**Matching a required maximum zone-centre phonon frequency without LO shift within a set of crystals that contain arsenic**

Which of 11 crystals that contain arsenic has a maximum zone-centre phonon frequency without LO shift of 481.3 cm⁻¹, within 7.0 cm⁻¹? This was determined by calculating the maximum zone-centre phonon frequency without LO shift of one candidate at a time in VASP with PBEsol. From earlier calculations, volume per atom is available for every candidate and is given in the table below.

| candidate | volume per atom (Å³) |
|---|---|
| CsMg4AsN2 (P4/mmm) | 19.89 |
| Ga4SbAs2P (Pm) | 23.43 |
| KHgAs3O6 (R3) | 19.30 |
| Al4SbAs2P (Pmm2) | 23.73 |
| Na3AsS3 (R3c) | 21.61 |
| NaYAsBr (P4/mmm) | 24.42 |
| In4SbAsP2 (Cm) | 28.28 |
| RbMg4As2P (P4/mmm) | 24.92 |
| Al2Ga2InAs5 (Imm2) | 23.82 |
| Al3GaAs2P2 (P-4m2) | 21.58 |
| GaAuAsP (P3m1) | 21.54 |

The choice was guided by a trend seen in earlier results for crystals that contain arsenic: a larger volume per atom mostly comes with a lower maximum zone-centre phonon frequency without LO shift.

1. Al2Ga2InAs5 was calculated first and gives 373.9 cm⁻¹.
2. As the result is below the target, Na3AsS3 was chosen next for its smaller volume per atom (21.61 Å³). This gives 355.9 cm⁻¹.
3. The rule of thumb fails for Na3AsS3, whose result is further from the target. This shows that volume per atom is not the whole story, and the search continues. To bring the result up, KHgAs3O6 was tried, having a smaller volume per atom of 19.30 Å³. It gives 812.3 cm⁻¹.
4. From a straight line through the two most recent results, a volume per atom of about 20.98 Å³ is expected to meet the target. GaAuAsP, with 21.54 Å³, is nearest among those left and yields 334.5 cm⁻¹.
5. The value is too low. A candidate with a smaller volume per atom, CsMg4AsN2 at 19.89 Å³, was calculated next and yields 479.2 cm⁻¹.

This crystal meets the tolerance and is the one that was looked for.